## Finding the biaxial strain in the (100) plane at which PdIrSiGe (Pm) reaches a set volume per atom

I want the biaxial strain in the (100) plane that brings the volume per atom of PdIrSiGe (Pm) to 14.994 Å³, within 0.050 Å³, and I find it through MACE-MPA-0 calculations in MACE 0.3.16. The available settings are -2.4, -1.2, 0, +1.2 and +2.4 %. I cannot run the calculation at any other value.

Starting at +1.2 %, I get 15.646 Å³. The value so far is too high. Since stretching a crystal usually gives it more volume, I moved to -1.2 %, which gave 15.181 Å³. The straight line through the last two results crosses the target at about -2.2 %. At the nearest setting, -2.4 %, I get 14.979 Å³. The search is complete after three runs, as the result falls within the tolerance.